# Picking one of the crystals of space group P2/m that contain oxygen by its minimum direct gap

This search covers 11 crystals of space group P2/m that contain oxygen. The aim is a minimum direct gap of 1.313 eV, within 0.070 eV, calculated with PBE in VASP, one crystal after another. Below, the table gives each candidate with its formation energy from earlier calculations.

```
candidate   formation energy (eV/atom)
AlInCu2O4                        −1.55
ScInCu2O4                        −1.74
NaLaZrTiO6                       −3.09
ScGaCu2O4                        −1.82
BaSrSb4O12                       −1.91
ScGaSnO5                         −2.31
TiSi3O8                          −2.68
AlGaSnO5                         −2.12
YScO3                            −3.47
HfTi2GeO8                        −2.78
ScAlCu2O4                        −2.18
```

Within crystals of space group P2/m that contain oxygen, earlier results show that a higher formation energy mostly means a smaller minimum direct gap. The search relies on this rule for these crystals only. We begin the search at NaLaZrTiO6, which yields 2.354 eV. The result lies above the target. Next is ScGaSnO5, whose formation energy is higher (−2.31 eV/atom), and it yields 2.090 eV. Above target, so a higher formation energy is next: ScInCu2O4 (−1.74 eV/atom) gives 1.306 eV. That matches 1.313 eV, and the search ends with this crystal after three runs.